Let's find which pressure brings the density of MnCrSe2 (P-3m1) to 6.70 g/cm³, within 0.04 g/cm³. The calculations use PBE in GPAW. Runs exist for 0, 2.5, 5 and 10 GPa. Those are the only settings we can pick from.

At 0 GPa, the first calculation comes out at 5.97 g/cm³.

The value so far is too low. We know that pressure raises the density, so the next setting should lie on the side that corrects this. That points to 2.5 GPa, which gives 6.19 g/cm³.

Using a straight line through the two latest runs, we'd expect the target at about 8.3 GPa. We run the nearest setting, 10 GPa, and get 6.70 g/cm³.

That is within the tolerance, so the search ends here, after three runs.